Here the goal is a volume per atom of 13.7 Å³, to within 0.7 Å³, among 12 crystals of space group P2/m. I did the calculations one by one with r2SCAN in VASP. The table below gives the known mean atomic mass of each candidate.

```json
[
  {"candidate": "BaSiF6", "mean atomic mass (u)": 34.93},
  {"candidate": "Ge2Sn4Te3Se3", "mean atomic mass (u)": 103.32},
  {"candidate": "WMo3O8", "mean atomic mass (u)": 49.97},
  {"candidate": "ZrPtAs2Cl2", "mean atomic mass (u)": 84.51},
  {"candidate": "CaY2Se4", "mean atomic mass (u)": 76.25},
  {"candidate": "TiAl", "mean atomic mass (u)": 37.42},
  {"candidate": "InCu7O4", "mean atomic mass (u)": 51.97},
  {"candidate": "Mg2ZnGe3S6", "mean atomic mass (u)": 43.69},
  {"candidate": "YAl2InN4", "mean atomic mass (u)": 39.21},
  {"candidate": "Cd6Te5Se", "mean atomic mass (u)": 115.95},
  {"candidate": "YSc4BN6", "mean atomic mass (u)": 30.30},
  {"candidate": "YScAl2N4", "mean atomic mass (u)": 30.48}
]
```

For crystals of space group P2/m, earlier results show that those with a higher mean atomic mass mostly have a larger volume per atom, so I used that to guide the choice.

For CaY2Se4, my first candidate, the volume per atom is 28.5 Å³. This is too high, so a crystal with a lower mean atomic mass is next: YSc4BN6, with 30.30 u. It gives 11.4 Å³. Linearly, the last two results point to a mean atomic mass of about 36.48 u. The nearest remaining crystal is TiAl with 37.42 u. It comes out at 16.1 Å³. A straight line through the last two results puts the target at a mean atomic mass of about 33.78 u. Of the candidates left, BaSiF6 comes nearest with 34.93 u, and it gives 13.7 Å³. So this is the crystal I was looking for.